# Finding the biaxial strain in the (001) plane at which Mo2Se3S (Pmn2_1) reaches a target mean nearest-neighbour distance

The question is at what biaxial strain in the (001) plane the mean nearest-neighbour distance of Mo2Se3S (Pmn2_1) equals 2.474 Å, give or take 0.001 Å. Each run is a rev-vdW-DF2 calculation in Quantum ESPRESSO 7.5. Only a fixed set of settings can be run here: -2.4, -1.6, -0.8 and 0 %.

Run one is at −2.4 % and yields 2.458 Å. So far the result is too low. We know that stretching a crystal usually moves its atoms apart. That points to −0.8 %, which gives 2.468 Å. A straight line through the last two runs reaches the target at about +0.16 %. The nearest available setting is 0 %, which gives 2.473 Å. Good enough. The search is finished.